Which of 8 crystals that contain boron has an elastic constant C11 of 124 GPa, within 8 GPa? We compute the elastic constant C11 one candidate at a time with PET-OMat-S in UPET 0.3.1. From earlier calculations, the candidates have the following volumes per atom:

| candidate | structure | volume per atom (Å³) |
|---|---|---|
| Al3BAs4 | P-43m | 21.0 |
| YB2 | P6/mmm | 12.1 |
| Sc3BBi | Pm-3m | 20.6 |
| AlB2Sb3 | I-4m2 | 22.1 |
| NiB | CsCl type | 7.9 |
| GaIn2BSb4 | R3m | 30.2 |
| Li3Hf2Ir3B | R3m | 13.9 |
| Ga5B2N7 | R3m | 10.1 |

Following earlier results for crystals that contain boron, in which a larger volume per atom mostly came with a lower elastic constant C11, the choice is made accordingly.

The first candidate is GaIn2BSb4, with an elastic constant C11 of 68 GPa.

Since the value is too low, we pick AlB2Sb3 with its smaller volume per atom (22.1 Å³) and obtain 130 GPa.

The target, 124 GPa, is met within tolerance, so the search ends with this crystal after two runs.